# Finding a crystal with a given electronic permittivity among crystals that contain titanium

Task: among 12 crystals that contain titanium, find one with an electronic permittivity of 6.622, within 0.100. Each candidate is calculated in turn with PBE in VASP.

We already have the band gap of each candidate from earlier calculations. They are listed below.

| candidate | band gap (eV) |
|---|---|
| Ti3GeO8 (P-4m2) | 2.0 |
| NaTi2BiO6 (C2/m) | 2.8 |
| TiSn3O8 (Immm) | 1.7 |
| Mg2HfTiO6 (Pmm2) | 2.8 |
| Hf2TiO6 (Immm) | 1.6 |
| SrTi2SnO6 (Fm-3m) | 1.5 |
| SrTi2SnO6 (P4/mmm) | 1.6 |
| LaTi2TaO8 (I-4m2) | 2.5 |
| BaSrTi2O6 (P4/mmm) | 1.7 |
| Ca2ZrTiO6 (Pmm2) | 3.0 |
| SrCaTi2O6 (I4mm) | 2.0 |
| TiGeO4 (P2_1/c) | 1.5 |

We choose by band gap. For crystals that contain titanium, a larger band gap has mostly gone with a lower electronic permittivity.

The calculation for Mg2HfTiO6 comes first. It gives an electronic permittivity of 3.811. That is too low. So a crystal with a smaller band gap is next: SrTi2SnO6 (Fm-3m), with 1.5 eV. It gives 7.860. The value is too high. A larger band gap should help, so we try Ti3GeO8 (2.0 eV). It gives 6.043. The result is below the target. We pick a crystal with a smaller band gap. This is BaSrTi2O6, at 1.7 eV. It gives 6.575. This crystal matches the target. The search ends.